Which of 10 crystals that contain bromine reaches a maximum zone-centre phonon frequency without LO shift of 145 cm⁻¹ within 9 cm⁻¹? We answer this by calculating each candidate in turn with PET-OMAD-S in UPET. The known mean atomic mass of all candidates appears in the table below.

\begin{tabular}{lrr}
\hline
candidate & structure & mean atomic mass (u) \\
\hline
LiCuBr2 & Pmn2\_1 & 57.57 \\
PbBr2 & rutile & 122.34 \\
Ag2SnBr6 & Fm-3m & 90.43 \\
Cu2HgBr4 & I-42m & 92.47 \\
In2IBr & Cm & 109.11 \\
KBr & rock salt & 59.50 \\
NaYAsBr & R3m & 66.68 \\
K5Br2Cl3 & R-3m & 46.16 \\
Na4AsBr & I4/mmm & 41.13 \\
Mg2BrCl3 & P-6m2 & 39.14 \\
\hline
\end{tabular}

Earlier work on crystals that contain bromine shows the maximum zone-centre phonon frequency without LO shift mostly falling as the mean atomic mass rises, so candidates with a higher mean atomic mass are expected to have a lower maximum zone-centre phonon frequency without LO shift. The search starts with LiCuBr2 and yields 334 cm⁻¹. The result exceeds the target. We therefore pick PbBr2, whose mean atomic mass is higher at 122.34 u, and obtain 144 cm⁻¹. This crystal is the one the search looks for, so it ends here.